We wanted to find the strain along [0001] under uniaxial stress at which CuPt (R-3m) had a density of 16.41 g/cm³, give or take 0.02 g/cm³. For that we ran EAM in LAMMPS. Only the settings 0, +1.5, +3 and +4.5 % are admissible for the calculations.

We opened with a run at 0 %. It returned 16.76 g/cm³. Since stretching a crystal usually lowers its density, and our value was too high, we went to +3 % next. It came out at 16.54 g/cm³.

From the last two runs, a linear estimate gave about +4.8 %. We could not run exactly there, so we took +4.5 % and got 16.42 g/cm³. This was close enough to 16.41 g/cm³, so no further runs were needed.